Ti6GaSb (P-6m2): which pressure gave the change in volume per atom we were after

We wanted to find the pressure at which Ti6GaSb (P-6m2) had a change in volume per atom of -6.36 %, give or take 0.30 %. For that we ran PBE in GPAW. Only the settings 2.5, 5, 7.5 and 10 GPa are admissible for the calculations.

We opened with a run at 2.5 GPa. It returned -1.96 %. That first run, at the outermost setting, gave a value that was too high. Nothing lay past it, so we went the other way to 5 GPa, and the result was -3.74 %. The direction was right, but we had not gone far enough. We continued to 10 GPa, which came out at -6.90 %. Since 5 GPa and 10 GPa bracketed the target, we ran at 7.5 GPa, in between, and got -5.38 %. The target, -6.36 %, fell between the results for 7.5 GPa and 10 GPa, two settings right next to each other. Neither result was close enough, so the search stopped there. The best we had was 10 GPa, at -6.90 %. Interpolating linearly, we estimated that the target lay at about 9.1 GPa.